Calculations with MACE-MPA-0, run in MACE 0.3.16, were used to find the biaxial strain in the (001) plane that brings the strain normal to the plane of Ga2BP3 (Imm2) to -1.5 %, allowing a deviation of 0.3 %. Calculations for this entry are available only at -3, -1.5, +1.5 and +3 %.

The first run, at -3 %, gives 2.9 %. Given that a crystal that is stretched in a plane usually gets thinner across it, a result that is too high calls for a move toward -1.5 %. The run there gives 1.4 %.

By a linear estimate from the last two runs, the target should lie near +1.4 %. Using the closest available setting, +1.5 %, gives -1.4 %. With this the result falls inside the tolerance, so no further runs are needed.